Using PET-MAD-S 1.6 in UPET, we calculate the elastic constant C11 of 9 crystals of space group P4/mmm that contain germanium one at a time until we find one that reaches 225.4 GPa within 10.0 GPa. The following table summarises the formation energy for all candidates, as obtained in earlier calculations.

| candidate | formation energy (eV/atom) |
|---|---|
| HfGeN2 | −0.6372 |
| CsGeI2F | −1.4853 |
| HfNbGe2 | −0.3949 |
| CsGeI2Cl | −1.2034 |
| Cs2GeSnBr6 | −1.4064 |
| CsGeI2Br | −1.1564 |
| GeSnTeS | −0.0712 |
| GePbB12 | 0.2210 |
| Cs2GeSnCl6 | −1.5784 |

Within crystals of space group P4/mmm that contain germanium, earlier results show that a higher elastic constant C11 is mostly found together with a higher formation energy, and we let this guide the choice.

Our first choice is CsGeI2Br, for which we obtain 44.2 GPa.

Since the value is too low, the search turns to a higher formation energy, choosing HfNbGe2 (−0.3949 eV/atom). It gives 218.7 GPa.

Since this is within the tolerance of the target, this crystal is the one we were looking for.